Which biaxial strain in the (010) plane gives Y2AlGaNi8 (Cmmm) a density of 7.48 g/cm³, within 0.01 g/cm³? We address this with PBEsol calculations in VASP. Calculations are available only at -0.5, 0, +0.5 and +1 %.

At 0 %, the first calculation yields 7.57 g/cm³. The current result is too high. It is known that stretching a crystal usually lowers its density. This points to +1 %, which yields 7.48 g/cm³. It matches 7.48 g/cm³ within the tolerance. The search ends after two runs.